Among 15 crystals of space group Ama2, which has a formation energy of -0.341 eV/atom, within 0.030 eV/atom? To find out, we calculated the formation energy of one candidate at a time with r2SCAN in GPAW 26.7.0.

The mean atomic mass of every candidate is known in advance and is listed below.

```
candidate	mean atomic mass (u)
Ga2CdS4	54
ZnCu2PbS4	66
Al2CuAgTe4	92
CuAgHgGeSe4	95
SiGe	50
ZnSiAs2	61
Cu2HgSiTe4	108
ZnCu2GeSe4	73
In2CdS4	67
Ag2HgGeTe3Se	119
SiO2	20
CdCu2SiSe4	73
WMo	140
BeCu2SnSe4	71
Zn2SnPbAs4	95
```

For crystals of space group Ama2, earlier results indicate that the formation energy is mostly higher where the mean atomic mass is higher. The choice of candidates follows this trend.

The first candidate is Zn2SnPbAs4, whose formation energy comes out as -0.187 eV/atom. Since the result is too high, we moved to a lower mean atomic mass and calculated Al2CuAgTe4 (92 u), obtaining -0.367 eV/atom. This crystal is the one we were looking for, and the search ends here.